**Searching crystals that contain bismuth for a chosen band gap**

This search goes through 16 crystals that contain bismuth, calculating one band gap at a time with r2SCAN+D3(BJ)-ATM in the unnamed code, until one comes within 0.100 eV of 1.171 eV. Earlier calculations give the volume per atom for every candidate, as shown in the following table.

```
candidate             volume per atom (Å³)
Ga4In4Bi3SbAs4 (R3m)                 29.45
BiVO4 (I4_1/amd)                     14.22
Bi2SeO6 (Ccce)                       13.80
Cd2Bi2BrClO4 (Pm)                    19.35
NbSi2Bi (P6_3mc)                     26.46
Bi3Te2Se (P-3m1)                     33.36
Ca4Bi2O (I4/mmm)                     26.04
NbBiC2 (P6_3mc)                      19.27
CaBiS2F (P4/nmm)                     21.26
GaIn3BiAs3 (Amm2)                    29.03
LaSc2BiO6 (R3)                       13.42
GaInBiAs (R3m)                       29.81
In3BiTe5Se (Cm)                      30.89
ThBi (CsCl type)                     30.16
Ba2TaBiO6 (R-3)                      15.67
Ba2NbBiO6 (P4/mmm)                   15.69
```

The choice of candidate is guided by earlier results for crystals that contain bismuth, in which a larger volume per atom mostly came with a smaller band gap.

A first calculation for ThBi gives 0.000 eV. That is too low. Moving to a smaller volume per atom, we take Ca4Bi2O, whose volume per atom is 26.04 Å³. Its result is 1.166 eV. This result meets the tolerance, so this crystal is the one we wanted.